The task: find the biaxial strain in the (0001) plane that gives BN (P6_3/mmc) an in-plane stress of 23.6 GPa, within 3.0 GPa. We use r2SCAN+rVV10 in VASP. Only the settings -2.4, -1.2, +1.2 and +2.4 % are available for a run, and the search stays within them.

At -2.4 %, the first calculation yields -30.7 GPa.

So far the value is too low. We know that more stretching needs more tensile stress. This points to +1.2 % as the next setting, and it yields 12.8 GPa.

From a straight line through the last two points, the target lies at about +2.1 %. The nearest setting, +2.4 %, gives 24.1 GPa.

This lies within the tolerance, so the search stops after three runs.